## TaNbN2 (Imm2): the biaxial strain in the (100) plane that gives a wanted volume per atom

At which biaxial strain in the (100) plane does the volume per atom of TaNbN2 (Imm2) reach 10.230 Å³, within 0.020 Å³? Calculations with PBEsol in VASP answer this. We can run at -3, -2, -1 and 0 % and at no other setting.

First result: 10.503 Å³, at −1 %. −2 % is run next, because the value is too high and stretching a crystal usually gives it more volume. It gives 10.360 Å³.

A straight line through the last two runs reaches the target near −2.9 %. The nearest available setting, −3 %, gives 10.222 Å³. The target, 10.230 Å³, is met within tolerance, and the search ends.